Sought here is the biaxial strain in the (001) plane that gives NaAlSi (P4/nmm) a maximum zone-centre phonon frequency without LO shift of 377.92 cm⁻¹ within 0.80 cm⁻¹. The values come from PET-OMat-S in UPET 0.3.1. Runs are possible only at -2, -1, 0, +1 and +2 %.

With 0 % as the starting point, the value is 375.37 cm⁻¹. That is too low, and one run does not show which way to go, so a second run follows at −1 %. It gives 379.33 cm⁻¹. Between −1 % and 0 % lies the target, 377.92 cm⁻¹, but neither of these neighbouring settings comes within the tolerance. −1 % gives the closest result, 379.33 cm⁻¹. Interpolating linearly between the two results gives an estimate of about −0.6 %.